## Biaxial strain in the (0001) plane as a means of setting the minimum direct gap of Al4C3 (R-3m)

For Al4C3 (R-3m), the question is which biaxial strain in the (0001) plane brings the minimum direct gap to 2.90 eV, within 0.01 eV. This is answered by calculations with HSE06 in VASP. Relaxation of the crystal structures had been carried out earlier, with PBE. Runs are limited to 0, +1.5, +3 and +4.5 %, and no intermediate settings are available.

The initial calculation at 0 % yields 2.94 eV.

At the extreme setting used first, the value was too high. Settings on one side are therefore the only ones left, and +3 % was tried next. It gave 2.81 eV.

From the last two runs, a linear estimate puts the target at roughly +0.9 %. The run at +1.5 %, the nearest available setting, gives 2.89 eV.

The deviation from the target is now within the tolerance. In all, three runs were made.